Among 15 crystals that contain chlorine, the one with a band gap of 4.004 eV, within 0.200 eV, was sought. The band gap was calculated for one candidate at a time with LDA in FLEUR. The crystal structures had previously been relaxed with PBEsol.

The following table gives the known mean atomic mass of every candidate.

```
candidate          structure  mean atomic mass (u)
K2PtCl6                Fm-3m                 54.00
BaSrBiCl              P4/mmm                117.34
Rb2TiCl6               Fm-3m                 47.94
YCl3                  P6_3/m                 48.81
SrCl2               fluorite                 52.84
BaCl2                   Pnma                 69.41
Ce2AsICl2               P4mm                 92.16
LaYBr3Cl3                P-6                 71.73
KMgCl3      cubic perovskite                 33.95
Cu2Ag3Cl5               C2/m                 62.80
LiCl               rock salt                 21.20
InCl                    Cmcm                 75.13
Au2BrCl                 Amm2                127.32
Ca2ZnCl2O2            I4/mmm                 35.49
Ca2CuCl2O2            I4/mmm                 35.23
```

The selection was guided by earlier results for crystals that contain chlorine, in which a higher mean atomic mass is mostly accompanied by a smaller band gap.

The calculation for Ce2AsICl2, taken first, gave 0.000 eV.

A crystal with a lower mean atomic mass was needed after this low value, and Ca2CuCl2O2, at 35.23 u, was calculated, giving 0.000 eV.

Too low a result led to the choice of a crystal with a lower mean atomic mass, namely LiCl (21.20 u), which yielded 6.218 eV.

A straight line through the last two results places the target at a mean atomic mass of about 26.20 u. Of the remaining candidates, KMgCl3 comes nearest (33.95 u), and it gave 4.164 eV.

The target is met by KMgCl3, at 4.164 eV.